The question was at which biaxial strain in the (111) plane the strain normal to the plane of ZnS (zinc blende) would reach -0.614 %, within 0.060 %, and we answered it with PBEsol calculations in ABINIT 10.8.3. Only the settings -1, -0.5, +0.5 and +1 % are admissible for the calculations.

To begin with we ran at -1 %, and the result was 0.671 %.

At this point the value was too high. We knew that a crystal that is stretched in a plane usually gets thinner across it, so we moved to -0.5 %, which gave 0.387 %.

Joining the last two results with a straight line pointed to about +1.26 % for the target. The run at +1 %, the nearest available setting, gave -0.596 %.

That fell inside the tolerance, and we were done after three runs.